Determination of the pressure that gives Mn3CoSi4 (R3) a prescribed mean nearest-neighbour distance

The mean nearest-neighbour distance of Mn3CoSi4 (R3) depends on the pressure. The setting at which it reaches 2.2600 Å, within 0.0010 Å, is located here by calculations with PBE in Quantum ESPRESSO. Calculations can be performed only at the following settings: 0, 2, 4 and 8 GPa.

A first calculation at 0 GPa yields 2.2814 Å.

The value obtained so far is too high. Since pressure usually brings the atoms closer together, the next run is made at 4 GPa, which gives 2.2703 Å.

A linear estimate from the last two results places the target near 7.7 GPa. The run is therefore made at 8 GPa, the closest setting available, and yields 2.2597 Å.

This result agrees with the target of 2.2600 Å within the tolerance, and the search ends after three runs.